The question is which of 15 crystals that contain palladium reaches a shear modulus of 8 GPa, with a tolerance of 2 GPa. MACE-MPA-0 calculations in MACE 0.3.16 test one candidate at a time.

The table lists the volume per atom for each candidate, taken from earlier calculations.

| candidate | structure | volume per atom (Å³) |
|---|---|---|
| CoNiPd2Si2Ge2 | Pm | 14.114 |
| NiCu2Pd3Sn2 | Pmmm | 15.277 |
| NiCuPd4Sn2 | Pmmm | 15.687 |
| Pd3PtSi2Ge2 | Cm | 15.668 |
| AuPd2SnSb | P3m1 | 20.293 |
| Fe2Co2NiPd | P4/mmm | 12.244 |
| Pd6Si2Ge | P-6 | 14.789 |
| PdPtRu2Si4 | Pm | 14.411 |
| Co4CuPdPt2 | P2/m | 13.113 |
| Ni6PdPtSi8 | Pm | 12.848 |
| Pd3RuSi3Ge | R3 | 14.029 |
| FePdPt2 | P4/mmm | 14.899 |
| Hf2ZnPd | P4/mmm | 18.201 |
| Ti2PdPt | Pmm2 | 15.593 |
| PdAs2 | C2/c | 20.402 |

Within crystals that contain palladium, volume per atom and shear modulus mostly move in opposite directions in earlier results, with a larger volume per atom giving a lower shear modulus. This guides which candidate comes next.

The first calculation, for Ni6PdPtSi8, gives 69 GPa. That lies above the target. Choosing a larger volume per atom leads to AuPd2SnSb, at 20.293 Å³, which gives 8 GPa. It is therefore the crystal that was sought, and no further candidates need checking.